Among 10 crystals of space group Amm2, we look for one with a Debye temperature of 352 K, to within 10 K. Calculations use PET-OMat-S in UPET, one candidate per run.

We start from the mean nearest-neighbour distance of each candidate, known from earlier calculations:

| candidate | mean nearest-neighbour distance (Å) |
|---|---|
| Si7Ge | 2.37 |
| ZrNbAg2 | 2.76 |
| Ti3WSi8 | 2.50 |
| CoNi2B3 | 1.95 |
| Hf2Ni8AsP3 | 2.31 |
| Mg5Ag3 | 2.85 |
| ZrMoH | 2.03 |
| Zn2Cd2TeSeS2 | 2.49 |
| Fe5NiGeSn | 2.53 |
| Ta5Nb3N8 | 2.21 |

We choose candidates with one rule in mind: in earlier results for crystals of space group Amm2, those with a larger mean nearest-neighbour distance mostly had a lower Debye temperature.

The first candidate is ZrMoH, with a Debye temperature of 384 K.

That result is too high, so a crystal with a larger mean nearest-neighbour distance comes next: Ta5Nb3N8, whose mean nearest-neighbour distance is 2.21 Å. It gives 568 K.

This step, to Ta5Nb3N8, went against the expected trend and away from the target. So the mean nearest-neighbour distance is only part of the picture, and the search continues. With the result above the target, we turned to Fe5NiGeSn, whose mean nearest-neighbour distance of 2.53 Å is larger. It yielded 358 K.

This crystal meets the target, and the search ends after three runs.